Task: find the biaxial strain in the (0001) plane at which the maximum zone-centre phonon frequency without LO shift of AlGaCu2O4 (P-3m1) reaches 709.6 cm⁻¹, within 0.7 cm⁻¹. Each run calculates the maximum zone-centre phonon frequency without LO shift with MACE-MPA-0 in MACE. Each run must use one of the following settings: 0, +1, +2 and +3 %.

Run 1 at +2 %: 714.0 cm⁻¹.

This is too high, and one run does not show which way to go, so a second run is made at +3 %. It gives 709.8 cm⁻¹.

With this result inside the tolerance, the search for 709.6 cm⁻¹ is complete.